I want to find the biaxial strain in the (0001) plane at which LuYO3 (P3m1) has a density of 7.928 g/cm³, within 0.010 g/cm³. For this I use PBE in VASP. I can only run the calculation at -3, -2, -1 and 0 %, so I will restrict the search to these settings.

To start, I take -2 % and get 7.853 g/cm³. So far the result is too low, and I know that stretching a crystal usually lowers its density. That points me to -3 %. It gives 7.925 g/cm³. With 7.925 g/cm³ at -3 %, I have reached 7.928 g/cm³ within the tolerance, after two runs in total.